### A target entropy at 298 K among crystals of space group R-3m that contain nitrogen

Using PBEsol in VASP 6.6.1, we calculate the entropy at 298 K of 13 crystals of space group R-3m that contain nitrogen one at a time until one lies within 0.70 J/(K·mol of atoms) of 19.19 J/(K·mol of atoms). The mean atomic mass of every candidate is already known and is listed below.

```
candidate	mean atomic mass (u)
YSc2InN4	44
Ba2BrN	92
ScGaN2	36
YScIn2N4	52
Sc2GaInN4	41
Ca2N	31
Sr2HN	48
ScGaIn2N4	50
GaAlN2	31
ZrHfN2	74
NaTaN2	58
Sr2BrN	67
Ca2BrN	44
```

For crystals of space group R-3m that contain nitrogen, earlier results link a higher mean atomic mass to a higher entropy at 298 K in most cases. The choice of candidates follows this rule.

The search begins with Sr2HN, which gives 25.11 J/(K·mol of atoms). We need a lower value and therefore a lower mean atomic mass. The next candidate, ScGaN2 (36 u), yields 18.14 J/(K·mol of atoms). A straight line through the last two results puts the target at a mean atomic mass of about 38 u. Of those left, Sc2GaInN4 comes nearest (41 u), and it gives 19.30 J/(K·mol of atoms). This crystal meets the target of 19.19 J/(K·mol of atoms), and the search stops here.